The question here is which of 11 crystals with the Heusler structure reaches an elastic constant C44 of 38.71 GPa, give or take 4.00 GPa. We calculated the elastic constant C44 one candidate at a time, using MACE-MPA-0 in MACE. Here are the volumes per atom of all the candidates, as found in earlier calculations.

| candidate | volume per atom (Å³) |
|---|---|
| Al2CoNi | 11.8 |
| Ni2RuSn | 13.9 |
| TiRu2Sn | 15.3 |
| LiNi2Sn | 13.5 |
| LiMg2Ga | 18.5 |
| MnCo2Si | 11.0 |
| MnNi2Sn | 14.0 |
| TbGaCd2 | 22.8 |
| RuWGe2 | 14.7 |
| TiNbMo2 | 16.6 |
| Li2TiAl | 14.6 |

For crystals with the Heusler structure, a larger volume per atom usually goes along with a lower elastic constant C44, based on earlier results. This helped us choose the next candidate. We started with MnNi2Sn, which gives 93.73 GPa. This is higher than we want, so we went to LiMg2Ga, whose volume per atom of 18.5 Å³ is larger. We get 36.58 GPa. That is close enough, so this is the one.